The question was at which biaxial strain in the (001) plane the density of Mo2SeS3 (P2_1/m) reaches 5.83 g/cm³, to within 0.02 g/cm³. I've tried to answer it with PET-OMat-S+D3(BJ) calculations in UPET 0.3.1. Bear in mind that the only settings available for runs are -2.4, -1.2, 0, +1.2 and +2.4 %.

I started at 0 %, which gave 5.62 g/cm³. Because stretching a crystal usually lowers its density, a value that is too low tells you which side of the range to search. I therefore went to -2.4 % and got 5.84 g/cm³. That falls within the tolerance, so no further runs were needed. Interpolating between the runs, exactly 5.83 g/cm³ would be reached at about -2.29 %.